Target: a minimum direct gap of 5.230 eV, within 0.200 eV, among 10 crystals of space group I-4. Calculations run one candidate at a time, with AM05 in Quantum ESPRESSO 7.5. Structures were relaxed beforehand with PBEsol. For guidance, the known mean atomic mass of all candidates:

```
candidate    mean atomic mass (u)
LiH2N                         5.7
AlPSe4                       62.3
GaPO4                        27.4
ZrHfTiSiSe8                  81.5
ZrHfTiSiS8                   50.2
ZrSi2GeO8                    29.0
AlPO4                        20.3
Mg2SiSnN4                    31.4
ZrHfTiSiO8                   39.5
BPO4                         17.6
```

Guide for the choice: in earlier results for crystals of space group I-4, mean atomic mass and minimum direct gap mostly move in opposite directions, a higher mean atomic mass with a smaller minimum direct gap.

First candidate: AlPSe4, with a minimum direct gap of 1.539 eV.

To raise the result, the next crystal has a lower mean atomic mass: GaPO4, at 27.4 u. Its calculation gives 5.140 eV.

That matches the target of 5.230 eV within the tolerance. Search done after two runs.